**Minimum direct gap across crystals of space group Pnma that contain tin: locating a wanted value**

We look for a crystal among 8 crystals of space group Pnma that contain tin with a minimum direct gap of 0.6 eV, to within 0.1 eV. Each candidate is calculated separately, using HSE06@PBE in GPAW 26.7.0. The crystal structures were relaxed beforehand with PBEsol, a different method from the one used for these values.

The following table gives the known mean atomic mass of each candidate.

```
candidate  mean atomic mass (u)
SnSO4                     35.79
SnSeO4                    43.61
SrCaSn                    82.14
MgSnO3                    38.20
SrSnS3                    60.50
SnTeO4                    51.72
Sn2S3                     66.72
In2SnO5                   53.54
```

For crystals of space group Pnma that contain tin, earlier results suggest that the minimum direct gap is mostly smaller when the mean atomic mass is higher. The choice of candidates follows this trend. First up is SrSnS3, with a result of 1.8 eV. That is too high, so the next candidate has a higher mean atomic mass: Sn2S3, with 66.72 u. It gives 1.1 eV. Since the value is too high, we pick SrCaSn, whose mean atomic mass is higher at 82.14 u. The calculation gives 0.6 eV. Its result is within the tolerance, so the search stops here with this crystal as the answer.